The aim is to identify which of 15 crystals that contain bismuth has a maximum zone-centre phonon frequency without LO shift of 647 cm⁻¹, to within 20 cm⁻¹. The maximum zone-centre phonon frequency without LO shift is calculated with MACE-MPA-0 in MACE, one candidate at a time.

The following table lists the known mean atomic mass of each candidate.

```
candidate     structure  mean atomic mass (u)
Al4BiSbAs2          R3m                    74
BaLiBi            P-6m2                   118
AlFeBi2O6          Amm2                    60
Li2AgBi            Cmcm                    83
NaPtRhBi          F-43m                   132
Lu2BiSb            R-3m                   170
TaBiSe4            Cmmm                   118
Ca2FeMoBi4        P-4m2                   133
KZn4BiO3          P-6m2                    62
CuAg2Bi            P3m1                   122
AlGa2InBi3As         Cm                   123
KLaNbBiO6         F-43m                    58
KTaAlBiO6          P4mm                    55
LaBiO3            P-3m1                    79
ScSn2BiO6        P4/mmm                    59
```

As earlier results for crystals that contain bismuth show, those with a higher mean atomic mass mostly have a lower maximum zone-centre phonon frequency without LO shift, and this relationship informs the order in which candidates are examined.

1. For BaLiBi, the first crystal considered, the maximum zone-centre phonon frequency without LO shift comes out as 288 cm⁻¹.
2. To raise the result, a candidate with a lower mean atomic mass is selected, namely KZn4BiO3 (62 u). It yields 539 cm⁻¹.
3. The result is below the target, which points to a crystal with a lower mean atomic mass. For KLaNbBiO6, with a mean atomic mass of 58 u, the value obtained is 798 cm⁻¹.
4. To lower the result, a candidate with a higher mean atomic mass is selected, namely AlFeBi2O6 (60 u). It yields 643 cm⁻¹.

As this value is within the tolerance of the target, the search is concluded, and this crystal is the one sought.